This part of the work searches over biaxial strain in the (0001) plane for Nb3Al2Mo3 (R32) until its strain normal to the plane matches -0.927 % to within 0.200 %, using PBEsol calculations in Quantum ESPRESSO. The available settings are -2, -1, +1 and +2 %, and nothing in between can be run.

We started at -2 % and got 1.958 %. So far the result is too high. Since a crystal that is stretched in a plane usually gets thinner across it, we moved to -1 % next, and that gave 0.965 %. A linear estimate from the last two runs points to about +0.9 %. The nearest available setting is +1 %, and it gives -0.938 %. This is close enough to the target of -0.927 %, and we stop after three runs.